Adjusting thickness of a film with (110) faces to reach a set minimum direct gap for BaTe (rock salt)

Objective: a minimum direct gap of 1.355 eV ± 0.050 eV for BaTe (rock salt), reached by adjusting the thickness of a film with (110) faces. Method: PBEsol, run in PySCF. Calculations are restricted to the settings 4.9, 9.8, 14.8 and 19.7 Å.

The initial calculation is made at 9.8 Å and returns 1.712 eV. This is too high, and the direction is not yet known. A second run at 4.9 Å gives 2.285 eV. Moving the other way, to 14.8 Å, gives 1.362 eV. This agrees with the target within tolerance, which ends the search.